There are 16 candidates, all crystals that contain hafnium. The goal is a shear modulus of 52 GPa, with a tolerance of 6 GPa. Calculations use PET-OMAD-S in UPET 0.3.1, one crystal at a time. The table lists the formation energy for each candidate. The values come from earlier calculations.

\begin{tabular}{lrr}
\hline
candidate & structure & formation energy (eV/atom) \\
\hline
HfZnN2 & I4\_1/amd & -1.055 \\
Zr2HfC3 & I4/mmm & -0.957 \\
Zr2Hf3N5 & R-3m & -1.962 \\
Hf2VB6 & R-3m & -0.915 \\
ZrHfIn2 & Pmc2\_1 & -0.160 \\
Zr2HfTiN4 & P-6m2 & -1.879 \\
ZrHf3N4 & P4/mmm & -1.947 \\
Hf3NbB8 & P6/mmm & -0.992 \\
ZrHf3Ta2N6 & C2 & -1.720 \\
HfAlPd2 & P6\_3/mmc & -0.846 \\
HfTiC2 & P4/mmm & -0.905 \\
HfPd2PtGe2 & P2/m & -0.543 \\
ZrHfSi2 & P2\_1/c & -0.964 \\
HfW3Si4 & Pmm2 & -0.204 \\
Hf2AlGa & Cmmm & -0.419 \\
Zr2HfN3 & Cm & -1.931 \\
\hline
\end{tabular}

Earlier results for crystals that contain hafnium show a trend. Those with a higher formation energy mostly have a lower shear modulus. This guides the choice. The first candidate is HfTiC2. Its shear modulus comes out at 160 GPa. The result is too high. Next is HfW3Si4, with a higher formation energy (-0.204 eV/atom). It gives 59 GPa. The value lies above the target. A candidate with a higher formation energy is needed. ZrHfIn2, at -0.160 eV/atom, gives 47 GPa. This is the crystal that was looked for. The search took three runs.